Which of 14 crystals of space group Pmc2_1 has a maximum zone-centre phonon frequency without LO shift of 185 cm⁻¹, within 30 cm⁻¹? The maximum zone-centre phonon frequency without LO shift is calculated with r2SCAN in the unnamed code, one candidate at a time. The table below collects the mean nearest-neighbour distance for every candidate, as found in earlier calculations.

| candidate | mean nearest-neighbour distance (Å) |
|---|---|
| WSnO5 | 1.845 |
| Na2SrCdSb2 | 3.095 |
| CaAlNO | 1.939 |
| ZnBeTe2 | 2.501 |
| ZrTiO4 | 1.897 |
| GaInAsN | 2.144 |
| ZnBeS2 | 2.168 |
| MgZnTe2 | 2.688 |
| GaInAsP | 2.435 |
| MgCdTe2 | 2.808 |
| ZnCdTe2 | 2.696 |
| ZnAlNO | 1.863 |
| GaAlN2 | 1.902 |
| MgZnO2 | 1.964 |

For crystals of space group Pmc2_1, earlier results suggest that mean nearest-neighbour distance and maximum zone-centre phonon frequency without LO shift move in opposite directions: a larger mean nearest-neighbour distance usually means a lower maximum zone-centre phonon frequency without LO shift. This is how the candidates are chosen.

The search begins with WSnO5, whose maximum zone-centre phonon frequency without LO shift is 1036 cm⁻¹. Above the target. Next is Na2SrCdSb2, with a mean nearest-neighbour distance of 3.095 Å, which is larger. The calculation gives 191 cm⁻¹. That matches the target 185 cm⁻¹ within the tolerance, and the search ends after two runs.